# Matching a required shear modulus within crystals of space group P3m1

I ask which of 11 crystals of space group P3m1 has a shear modulus of 133.34 GPa, within 6.00 GPa, and calculate the shear modulus for one candidate at a time with PET-OMat-S in UPET. Earlier calculations give the following values of volume per atom for the candidates.

\begin{tabular}{lr}
\hline
candidate & volume per atom (Å³) \\
\hline
MnCrSbP & 16.44 \\
TiTa4NbC6 & 11.10 \\
Mg2HgTe3 & 35.31 \\
Sn2PbC3 & 17.24 \\
Hg4Se3S & 29.87 \\
InCuAgPd & 17.25 \\
VPbAsN & 19.03 \\
InAuTe2 & 34.85 \\
ZrCr2MoN4 & 9.95 \\
AlGaBP3 & 17.73 \\
AgRhRu2 & 14.78 \\
\hline
\end{tabular}

Earlier results for crystals of space group P3m1 show that those with a larger volume per atom mostly have a lower shear modulus, and I use this to guide the choice.

1. I start with TiTa4NbC6 and obtain 177.66 GPa.
2. That is too high, so I turn to a crystal with a larger volume per atom: AlGaBP3, whose volume per atom is 17.73 Å³. It gives 57.45 GPa.
3. On a straight line through the last two results the target lies at a volume per atom of about 13.54 Å³, so I go to AgRhRu2, which comes nearest among the rest at 14.78 Å³. It yields 92.55 GPa.

After three runs, I have not found a suitable crystal. The results and the search rule place the volume per atom of the wanted crystal between 11.10 Å³ and 14.78 Å³, and no candidate left untried lies in that interval. The nearest value I obtained was 92.55 GPa, for AgRhRu2.